### The strain along [0001] under uniaxial stress that gives ZnS (wurtzite) a chosen volume per atom

We seek the strain along [0001] under uniaxial stress for which the volume per atom of ZnS (wurtzite) equals 19.28 Å³ within 0.01 Å³. The calculations are done with PET-OMAD-S using UPET 0.3.1. Only the settings -0.5, 0, +0.5 and +1 % were available for the runs.

At 0 %, the calculation yields 19.23 Å³. The result so far is too low. It is known that stretching a crystal usually gives it more volume. The next run therefore uses +0.5 %. It gives 19.28 Å³. The result is within the tolerance. No further runs are needed.